### Searching among films that contain indium for a target surface energy

The task is to find, among 14 films that contain indium, a crystal whose surface energy is 0.415 J/m², within 0.030 J/m². Each candidate is calculated in turn with PET-OMat-S as implemented in UPET 0.3.1. Values of the mean nearest-neighbour distance are already available for all candidates from earlier calculations and are summarized in the following table.

```
candidate,crystal structure,film,mean nearest-neighbour distance (Å)
ScInSe3(11-20),P6_3/mmc,6.5 Å,2.58
In2Ni(101),I4/mcm,4.2 Å,2.62
Al2GaIn2P5(010),Cm,4.0 Å,2.36
InN(001),rock salt,18.6 Å,2.34
ZnAlInO4(11-20),R3m,4.9 Å,1.91
GaIn2As3(100),Imm2,8.4 Å,2.55
GaInP2(110),I-42d,6.0 Å,2.41
InCd2CuS4(100),I-42m,5.6 Å,2.41
ZnInNiSb(11-20),P3m1,8.5 Å,2.54
In2CS(11-20),R3m,3.8 Å,2.23
Ga2InAs3(11-20),P3m1,6.2 Å,2.51
Sc5InN6(010),C2/m,9.7 Å,2.13
InTe(110),rock salt,11.1 Å,3.06
InCuTe2(110),I-42d,6.5 Å,2.61
```

In films that contain indium, as earlier results show, those with a larger mean nearest-neighbour distance mostly have a lower surface energy. The search is directed accordingly.

1. We start with InCd2CuS4(100), which gives 0.731 J/m².
2. Since the result is too high, the next candidate should have a larger mean nearest-neighbour distance. We choose GaIn2As3(100), with 2.55 Å, and obtain 0.457 J/m².
3. The last two results define a straight line that reaches the target at a mean nearest-neighbour distance of about 2.57 Å. The nearest candidate still available is ScInSe3(11-20), with 2.58 Å, and its result is 0.344 J/m².

For the wanted crystal, the guiding rule and the computed results point to a mean nearest-neighbour distance in the range from 2.55 Å to 2.58 Å. None of the candidates not yet tried lies within that range, and so the search stops after the three runs. The nearest value we obtained was 0.457 J/m², for GaIn2As3(100).